Search over 11 crystals of space group Aea2 for a lattice parameter a of 6.8955 Å, within 0.0800 Å. Method: PBEsol. Program: VASP. One candidate per run.

For every candidate, the mean atomic mass is already known. It is listed below.

| candidate | mean atomic mass (u) |
|---|---|
| Ag2AuSn2 | 130.0 |
| Ag2AuSb2 | 131.2 |
| Ge2CN4 | 30.5 |
| In2Ag2Au | 128.5 |
| Ag2AuPd2 | 125.1 |
| WSb2O6 | 58.2 |
| LaYTe2O2 | 85.8 |
| Si2CN4 | 17.7 |
| WSb2S6 | 68.9 |
| AuSn2Sb2 | 135.6 |
| WBi2O6 | 77.5 |

In earlier data on crystals of space group Aea2, candidates whose mean atomic mass is higher mostly also have a lattice parameter a that is larger. The next pick relies on this.

Run 1 is WSb2O6. Its lattice parameter a comes out as 5.3127 Å.

The result is below the target. Ag2AuSb2 has a higher mean atomic mass (131.2 u) and is tried next. It gives 7.1266 Å.

A straight line through the last two results puts the target at a mean atomic mass of about 121.9 u. Of the candidates left, Ag2AuPd2 comes nearest, with 125.1 u. It gives 7.9328 Å.

The result for Ag2AuPd2 moved away from the target, against the rule of thumb. So the mean atomic mass is not all that counts. The search goes on. As the value is too high, WSb2S6 is calculated next, its mean atomic mass being lower at 68.9 u. The result is 6.8407 Å.

This is the one that was looked for, with the target of 6.8955 Å met.